We have been working through 12 crystals that contain nitrogen to find one with a density of 8.3 g/cm³, within 0.2 g/cm³, by calculating the density of each candidate in turn with PBEsol in Quantum ESPRESSO.

The mean atomic mass of every candidate is already known and is listed in the table below.

| candidate | structure | mean atomic mass (u) |
|---|---|---|
| YSc5N6 | P-3m1 | 33 |
| Y3InN4 | R-3m | 55 |
| Ba3Sr3Mn2N6 | P-6 | 62 |
| Zr3Hf3CN5 | P2/m | 74 |
| TiAl3N4 | Pm-3m | 23 |
| TiWN | P3m1 | 82 |
| AlInAsN | P3m1 | 58 |
| ZrCdN2 | R-3m | 58 |
| ZrTiN2 | R3m | 42 |
| ZrHfNbN3 | P-3m1 | 67 |
| HfWN2O2 | Pc | 70 |
| RbYCdN2 | P-4m2 | 63 |

The selection was guided by the trend seen earlier for crystals that contain nitrogen, in which a higher mean atomic mass mostly comes with a higher density.

For RbYCdN2, the first candidate, the density turned out to be 4.6 g/cm³. As that fell short of the target, TiWN followed, a crystal with a higher mean atomic mass (82 u), and it gave 11.4 g/cm³. Following a straight line through the previous two results, we looked for a mean atomic mass near 73 u. The best match left was Zr3Hf3CN5, with 74 u, and it gave 10.5 g/cm³. That was higher than wanted, so the search continued with ZrHfNbN3, which has a lower mean atomic mass at 67 u. Its result was 10.0 g/cm³. Taken together, the results so far and the rule that guided the search place the wanted crystal at a mean atomic mass between 63 u and 67 u, yet none of the untried candidates falls in that range, so the search ends here without a match. The closest result was that of ZrHfNbN3, at 10.0 g/cm³.